Which pressure gives AlGaIn2S6 (P-6m2) a density of 4.072 g/cm³, to a tolerance of 0.005 g/cm³? Runs with PET-OMat-S in UPET settle the question. Runs can be performed only at 0, 0.5, 1 and 2 GPa.

Starting at 0 GPa, one obtains 4.017 g/cm³. It is known that pressure raises the density. With the current value too low, the appropriate next setting is therefore 1 GPa, giving 4.071 g/cm³. The result meets the target within the tolerance, and the search stops here, after two runs.